The aim is to find the pressure at which the band gap of GaN (Pm-3n) reaches 1.60 eV, within 0.01 eV. Calculations with PBEsol in the unnamed code answer this. Runs were possible only at the settings -2, -1, 0, 0.3, 0.7, 1.5, 3, 5, 7.5 and 10 GPa.

We begin at 7.5 GPa. The result is 1.71 eV.

The value is too high. A single run cannot show the trend, so we also run at 10 GPa. That gives 1.75 eV.

A straight line through the last two runs reaches the target at about 0.63 GPa. The nearest available setting is 0.7 GPa. It gives 1.58 eV.

A linear estimate from the last two points puts the target near 1.79 GPa. We run at 1.5 GPa, the closest setting available. The result is 1.60 eV.

This is close enough to the target value of 1.60 eV. The search therefore ends.